The target is a formation energy of -0.4389 eV/atom, within 0.0600 eV/atom, among 13 crystals of space group R-3m. We evaluate the candidates singly with MACE-MPA-0 in MACE 0.3.16. Each candidate already has a calculated mean nearest-neighbour distance, shown in the table.

```json
[
  {"candidate": "CoMoSi4", "mean nearest-neighbour distance (Å)": 2.3323},
  {"candidate": "TaCrN2", "mean nearest-neighbour distance (Å)": 2.0932},
  {"candidate": "ZrRuN2", "mean nearest-neighbour distance (Å)": 2.1940},
  {"candidate": "Cd2AsCl", "mean nearest-neighbour distance (Å)": 2.8480},
  {"candidate": "Ti4VN5", "mean nearest-neighbour distance (Å)": 2.0994},
  {"candidate": "TaVC2", "mean nearest-neighbour distance (Å)": 2.1453},
  {"candidate": "CoIrSi4", "mean nearest-neighbour distance (Å)": 2.3361},
  {"candidate": "Ta3CrN4", "mean nearest-neighbour distance (Å)": 2.1478},
  {"candidate": "Ni3Cu3Sn2", "mean nearest-neighbour distance (Å)": 2.5896},
  {"candidate": "Hf4MoN5", "mean nearest-neighbour distance (Å)": 2.2403},
  {"candidate": "SrPd4O8", "mean nearest-neighbour distance (Å)": 2.1156},
  {"candidate": "Fe2Co4SiPb", "mean nearest-neighbour distance (Å)": 2.3751},
  {"candidate": "RbBiO2", "mean nearest-neighbour distance (Å)": 2.5879}
]
```

Earlier results for crystals of space group R-3m show that those with a larger mean nearest-neighbour distance mostly have a higher formation energy. This guides the choice of candidates.

For TaCrN2, the first candidate, we obtain a formation energy of -0.6937 eV/atom. The result falls short of the target. We therefore pick ZrRuN2, whose mean nearest-neighbour distance is larger at 2.1940 Å, and obtain -0.6190 eV/atom. From a linear estimate, the target lies at a mean nearest-neighbour distance of about 2.4370 Å. Among the candidates left, Fe2Co4SiPb is closest with 2.3751 Å, giving -0.0052 eV/atom. A linear estimate from the last two results suggests a mean nearest-neighbour distance of about 2.2471 Å. Among those left, Hf4MoN5 is closest with 2.2403 Å. Its result is -1.4960 eV/atom. A linear estimate from the last two results suggests a mean nearest-neighbour distance of about 2.3359 Å. Among those left, CoIrSi4 is nearest, at 2.3361 Å. Its result is -0.4757 eV/atom. It is the crystal the search is after, so no further candidate is checked.